Finding a crystal with a given effective hole mass among crystals of three elements

The question is which of 17 crystals of three elements reaches an effective hole mass of 0.419 mₑ, to within 0.070 mₑ. Each candidate is calculated separately with r2SCAN, using GPAW. The crystal structures were relaxed beforehand with a different method, PBEsol. Before choosing, we collect what is already known. Earlier calculations provide the minimum direct gap for each candidate:

<table>
<tr><th>candidate</th><th>structure</th><th>minimum direct gap (eV)</th></tr>
<tr><td>Al4SbAs3</td><td>Amm2</td><td>1.17</td></tr>
<tr><td>Al3As2P</td><td>Imm2</td><td>1.94</td></tr>
<tr><td>Ga2InP3</td><td>I-4m2</td><td>1.70</td></tr>
<tr><td>In3As2P</td><td>I-4m2</td><td>0.42</td></tr>
<tr><td>KFeTe2</td><td>C2/c</td><td>0.76</td></tr>
<tr><td>RbAgI2</td><td>P-3m1</td><td>2.95</td></tr>
<tr><td>ScGaO3</td><td>R3m</td><td>2.61</td></tr>
<tr><td>LiAlO2</td><td>P4_12_12</td><td>5.46</td></tr>
<tr><td>LaPS4</td><td>I-4</td><td>2.37</td></tr>
<tr><td>VAlO4</td><td>I4_1/a</td><td>2.35</td></tr>
<tr><td>MgZnSe2</td><td>P3m1</td><td>2.27</td></tr>
<tr><td>ZrSiO4</td><td>Cmmm</td><td>2.03</td></tr>
<tr><td>Bi2SeO2</td><td>I4/mmm</td><td>1.91</td></tr>
<tr><td>GaInN2</td><td>R3m</td><td>0.56</td></tr>
<tr><td>LaScO3</td><td>P3m1</td><td>4.25</td></tr>
<tr><td>Na4HgP2</td><td>R-3m</td><td>1.53</td></tr>
<tr><td>Mg3Te2Se</td><td>P-6m2</td><td>1.86</td></tr>
</table>

To decide which candidate to try, we use what is known about crystals of three elements. Earlier results show that those with a larger minimum direct gap mostly have a larger effective hole mass. The first candidate is Al4SbAs3. Its effective hole mass comes out as 0.251 mₑ. The result is below the target. The next choice is a crystal with a larger minimum direct gap: Ga2InP3, at 1.70 eV. It gives 0.218 mₑ. The result for Ga2InP3 moved away from the target, against the rule of thumb. So the minimum direct gap does not decide everything. The search continues. To raise the result, we choose a larger minimum direct gap. The candidate ZrSiO4 (2.03 eV) gives 1.711 mₑ. Linear estimate: a minimum direct gap of about 1.74 eV. Nearest candidate left: Mg3Te2Se, with 1.86 eV. Result: 0.417 mₑ. This matches the target of 0.419 mₑ within the tolerance, so this crystal is the one we are looking for.